This section searches 12 films that contain phosphorus for an electron affinity of 5.215 eV, with a tolerance of 0.040 eV. We compute the electron affinity of one candidate after another with LDA in SIESTA. The geometries rest on PBEsol, with which we relax each crystal before the calculations reported here.

Earlier calculations give the band gap of each candidate, as the following table lists.

| candidate | crystal structure | film | band gap (eV) |
|---|---|---|---|
| Ga2InP3(100) | I-4m2 | 7.9 Å | 1.023 |
| Al5As4P(100) | I-4m2 | 6.0 Å | 0.243 |
| SiGeP2(010) | Cm | 3.5 Å | 0.499 |
| AlGaSbP(11-20) | P3m1 | 8.2 Å | 1.180 |
| Al3Ga2As3P2(010) | Cm | 7.9 Å | 1.116 |
| GaIn2AsP2(11-20) | P3m1 | 8.2 Å | 1.171 |
| Al2AsP(11-20) | R3m | 9.9 Å | 0.777 |
| CaLiP(10-10) | P-62m | 6.0 Å | 0.876 |
| GaAlP2(11-20) | P3m1 | 7.7 Å | 1.689 |
| ZnGeAsP(11-20) | R3m | 7.8 Å | 0.373 |
| Ga3In2P5(11-20) | R3m | 5.9 Å | 0.428 |
| GaBP2(11-20) | P3m1 | 3.5 Å | 1.187 |

The choice of the next candidate follows a trend seen in earlier results for films that contain phosphorus: a larger band gap mostly comes with a smaller electron affinity.

1. The first candidate is Ga3In2P5(11-20), and its electron affinity comes out as 5.019 eV.
2. We are below the target and move to ZnGeAsP(11-20), whose band gap of 0.373 eV is smaller. This gives 4.788 eV.
3. Against the rule of thumb, the result for ZnGeAsP(11-20) moves away from the target. The band gap is thus only part of the picture, and we go on. We are below the target and move to Al5As4P(100), whose band gap of 0.243 eV is smaller. This gives 5.193 eV.

The crystal therefore satisfies the condition, and the search stops here.